### AlAs (zinc blende): the biaxial strain in the (111) plane required for a given maximum zone-centre phonon frequency without LO shift

Calculations with r2SCAN in the unnamed plane-wave code were used to find the biaxial strain in the (111) plane at which AlAs (zinc blende) has a maximum zone-centre phonon frequency without LO shift of 351.4 cm⁻¹, within 1.0 cm⁻¹. The answer has to be looked for among -2, -1, 0, +1 and +2 %, since runs are possible at these settings only.

The first run, at +1 %, gave 354.4 cm⁻¹.

Too high a value was obtained, and one run does not show which way to go. A second run at +2 % gave 351.6 cm⁻¹.

The tolerance is met by this value, so the search was concluded.